The search covers 10 crystals that contain palladium. The goal is an elastic constant C12 within 4 GPa of 46 GPa, computed with PBE in VASP for one candidate after another. Earlier calculations give the formation energy of each candidate:

| candidate | structure | formation energy (eV/atom) |
|---|---|---|
| LaPd3 | Cu3Au type | -0.7958 |
| VPd3 | Cu3Au type | -0.2326 |
| TiPd3 | Cu3Au type | -0.6374 |
| CaPd | CsCl type | -0.6582 |
| AlPd | CsCl type | -0.8648 |
| InPd | CsCl type | -0.4833 |
| Pd3Ir | Cu3Au type | 0.1376 |
| SrGa2Pd2 | I4/mmm | -0.6970 |
| FePd3 | Cu3Au type | -0.0968 |
| Pd3Sn | Cu3Au type | -0.4998 |

In earlier results on crystals that contain palladium, the elastic constant C12 was mostly higher for those with a higher formation energy. This trend guides the choice.

1. We begin with SrGa2Pd2. Its elastic constant C12 comes out as 39 GPa.
2. The last result is below the target, so TiPd3 follows, whose formation energy of -0.6374 eV/atom is higher. It yields 137 GPa.
3. Since the value exceeds the target, we pick CaPd, with a lower formation energy of -0.6582 eV/atom. Its result is 45 GPa.

With this result, the crystal fits the target of 46 GPa, and no further candidates are needed. The search took three runs.